## W4MoN5 (P-6m2): finding the right biaxial strain in the (0001) plane for a target volume per atom

Task: tune the biaxial strain in the (0001) plane until W4MoN5 (P-6m2) has a volume per atom of 10.326 Å³, within 0.030 Å³. All runs are PBEsol in Quantum ESPRESSO. The available settings are limited to -2, -1, 0, +1 and +2 %, and the answer must be sought among these.

The first run, at 0 %, gives 10.044 Å³.

The value so far is too low. Since stretching a crystal usually gives it more volume, the next run uses +1 %, which gives 10.171 Å³.

From a straight line through the two latest results, the target should be near +2.2 %. At +2 %, the closest option, the result is 10.312 Å³.

Close enough to 10.326 Å³, so we're done.

Here are all the runs from above, in the order they were made:

```
strain (%)  volume per atom (Å³)
0                         10.044
1                         10.171
2                         10.312
```